**Finding a target bulk modulus among crystals that contain oxygen**

Target: a bulk modulus of 83.84 GPa, within 6.00 GPa, among 10 crystals that contain oxygen. Calculations are PBEsol in ABINIT, one candidate per run.

The formation energy for every candidate is known from previous runs. Here they are:

```
candidate,structure,formation energy (eV/atom)
Hf4O,Pm-3m,-1.112
AlInO3,R3c,-2.321
ZrSnO3,cubic perovskite,-2.376
SrZrO3,cubic perovskite,-3.327
Ta2PbO6,P-31m,-2.581
Li2O,antifluorite,-1.873
Li3AuO,Pm-3m,-1.173
Rb3AuO,Pm-3m,-0.616
YAlO3,cubic perovskite,-3.313
NbGaO4,P2/c,-2.398
```

For crystals that contain oxygen, earlier results suggest that when the formation energy is higher, the bulk modulus is mostly lower. That guides my next pick.

1. The first candidate is ZrSnO3, and its bulk modulus comes out as 169.97 GPa.
2. Too high. I moved to Li3AuO, whose formation energy is higher (−1.173 eV/atom), and got 56.73 GPa.
3. To bring the value up I chose Li2O, whose formation energy of −1.873 eV/atom is lower. Its result is 83.54 GPa.

This is within tolerance, so the search ends here after three runs.